## Tuning the in-plane stress of Si2GeC (P-4m2) by biaxial strain in the (001) plane

This search looks for the biaxial strain in the (001) plane that gives Si2GeC (P-4m2) an in-plane stress of 2.868 GPa, with a tolerance of 0.400 GPa. All runs use GFN1-xTB in tblite. Runs are available only at -2, -1, +1 and +2 %.

The run at -2 % comes first and gives -4.283 GPa. So far the value was too low. The next setting, +1 %, lies on the side indicated by the fact that more stretching needs more tensile stress. Its result was 2.011 GPa. Still short of the target after a step in the right direction, the search moves on to +2 %: 3.920 GPa. Settings +1 % and +2 % are neighbours, and the target of 2.868 GPa lies between their results. Neither result falls within the tolerance. The closest is +1 %, with 2.011 GPa. A linear interpolation between the two reaches the target at about +1.4 %.

Below, each run appears in the order in which it was made.

| strain (%) | in-plane stress (GPa) |
|---|---|
| -2 | -4.283 |
| 1 | 2.011 |
| 2 | 3.920 |